Which of the crystals of space group C222 that contain platinum has the wanted lattice parameter a?

We search 11 crystals of space group C222 that contain platinum for a lattice parameter a of 5.4337 Å, within 0.0700 Å, calculating one candidate at a time with PBEsol in VASP 6.6.1.

For each candidate, the table gives the known mean atomic mass.

| candidate | mean atomic mass (u) |
|---|---|
| Al8Cu2PtRu | 53.26 |
| In8CdPt | 122.60 |
| AuPtGe8 | 97.31 |
| Al8CuPtIr2 | 71.58 |
| V2Zn5Pt | 77.98 |
| Nb2Co2NiPtSi4 | 66.98 |
| PdPtPb8 | 195.91 |
| Hf2CoPt3Si4 | 111.35 |
| Al8Cu3Pt | 50.13 |
| TiAl8Pt3 | 70.75 |
| Ga8AgPt | 86.07 |

The choice follows a trend seen in earlier results for crystals of space group C222 that contain platinum. Those with a higher mean atomic mass mostly have a larger lattice parameter a.

Our first choice, Nb2Co2NiPtSi4, yields 5.1375 Å. That is too low, so we turn to a crystal with a higher mean atomic mass: Ga8AgPt, with 86.07 u. It gives 5.4591 Å. With this crystal the search is complete after two runs, since it is the one we are looking for.